Our aim was to identify, among 13 crystals of four elements, a crystal with a Debye temperature of 523.9 K to within 10.0 K. Each candidate's Debye temperature was calculated in turn with MACE-MPA-0 in MACE.

For each of the candidates, the volume per atom is available from previous calculations, as shown below.

| candidate | volume per atom (Å³) |
|---|---|
| HfTiNbN3 (I4mm) | 10.9 |
| CoNi6IrSi8 (Pm) | 12.3 |
| Ti4Pt4Sn3Pb (P-43m) | 20.4 |
| CdCuGeO4 (Pmc2_1) | 11.5 |
| Ni4Pt4Si5Ge3 (Pm) | 14.3 |
| Al3PdPt3Ge (P1) | 14.9 |
| FeMoAsP (P3m1) | 13.9 |
| Al2SiSnO6 (R3) | 10.2 |
| TiTaCo5Ru (Pmm2) | 12.4 |
| AlInCdO4 (R3m) | 12.7 |
| Cd2SiSnO6 (Fm-3m) | 11.1 |
| MnAlCoSi (F-43m) | 11.2 |
| CdGe2SnO7 (C2) | 13.4 |

Earlier results for crystals of four elements show that those with a larger volume per atom mostly have a lower Debye temperature, and this was used to guide the choice of candidates.

The first candidate was Al3PdPt3Ge, whose Debye temperature came out as 280.0 K. That was lower than wanted, so the search continued with HfTiNbN3, which has a smaller volume per atom at 10.9 Å³. Its result was 520.0 K. This is the crystal that was sought, so the search ended here after two runs.